# The pressure required for a chosen lattice parameter a in Mn6NiIrN2 (P4/mmm)

Find the pressure for which the lattice parameter a of Mn6NiIrN2 (P4/mmm) is 3.6457 Å, to within 0.0020 Å. The lattice parameter a comes from LDA calculations in GPAW. The available settings are 0, 2.5, 5 and 10 GPa. There are no runs at any other setting.

We start at 0 GPa. That gives 3.6587 Å. Current value: too high. The physics says that pressure usually shortens the lattice parameters, so the next setting is 2.5 GPa, and it yields 3.6499 Å.

Right direction, too short a step. So we go on to 5 GPa, which gives 3.6414 Å. Between 2.5 GPa and 5 GPa there is no further setting, and the target of 3.6457 Å lies between their results. Neither is close enough. The nearest is 2.5 GPa with 3.6499 Å, and a straight line through the two results crosses 3.6457 Å at about 3.7 GPa.